# Searching among crystals of three elements for a target minimum direct gap

Which of 13 crystals of three elements has a minimum direct gap of 0.435 eV, within 0.080 eV? To answer this, candidates are calculated one after another with vdW-DF2 in SIESTA. The calculations used crystal structures that had been relaxed beforehand with r2SCAN+D3(BJ).

Below, the table lists the mean atomic mass of each candidate, which is already known.

| candidate | structure | mean atomic mass (u) |
|---|---|---|
| AlBP2 | Pmm2 | 24.93 |
| Mo2TeS3 | P3m1 | 69.28 |
| Bi2TeSe2 | C2/m | 140.70 |
| WMoTe4 | Cm | 131.70 |
| AlBAs2 | Pmm2 | 46.91 |
| AlBN2 | Pmm2 | 16.45 |
| ZnGa2S4 | R-3m | 47.58 |
| SiSbTe3 | R-3 | 106.53 |
| Ga2SeS | Imm2 | 62.62 |
| ZnGa2S4 | I-4 | 47.58 |
| H3C4S | P2_1/c | 10.39 |
| ZrPtS4 | P2/m | 69.09 |
| ZnGa2S4 | I-42m | 47.58 |

Earlier results for crystals of three elements show that those with a higher mean atomic mass mostly have a smaller minimum direct gap. This was used to guide the choice of the next candidate.

We start with ZnGa2S4 (R-3m), which gives a minimum direct gap of 1.229 eV. Because this is too high, we move to a higher mean atomic mass and calculate Mo2TeS3, whose mean atomic mass is 69.28 u. This gives 0.810 eV. The value lies above the target. The next candidate, WMoTe4, has a higher mean atomic mass of 131.70 u and gives 1.060 eV. WMoTe4 moves the result away from the target instead of closer, so other factors besides the mean atomic mass matter. The search goes on. Since the value is too high, the next candidate is Bi2TeSe2, with a higher mean atomic mass of 140.70 u. Its result is 0.409 eV. This is within the tolerance, and the search ended after four runs with this crystal.